## Effect of biaxial strain in the (110) plane on the in-plane stress of MoSi2 (I4/mmm)

At which biaxial strain in the (110) plane does the in-plane stress of MoSi2 (I4/mmm) reach -7.240 GPa, within 0.500 GPa? Calculations with CHGNet 0.3.0 in the chgnet package answer this question. Only the following settings are available for the runs: -2, -1, +1 and +2 %.

With the first setting, +2 %, the value is 3.696 GPa. So far the value is too high. Since more stretching needs more tensile stress, the next setting lies on the side that corrects this, and +1 % gives 2.092 GPa. The last step went the right way but not far enough, so the next run is at -1 %, further on. It gives -3.490 GPa. From a linear estimate through the last two runs, the target lies at about -2.3 %. The closest setting, -2 %, gives -6.914 GPa. This lies within the tolerance, and the search ends here.